## Tuning the lattice parameter a of Li2Sn2C3 (R3m) by pressure

Exercise: at which pressure does the lattice parameter a of Li2Sn2C3 (R3m) reach 3.55 Å, within 0.01 Å? Calculations with PET-OMat-S in UPET answer this. Runs are possible only at 0, 2, 4 and 6 GPa.

A first run at 2 GPa yields 3.52 Å. With the value too low and given that pressure usually shortens the lattice parameters, the search moves to 0 GPa. Result: 3.55 Å. The result meets the target 3.55 Å within the tolerance, so no further run is needed.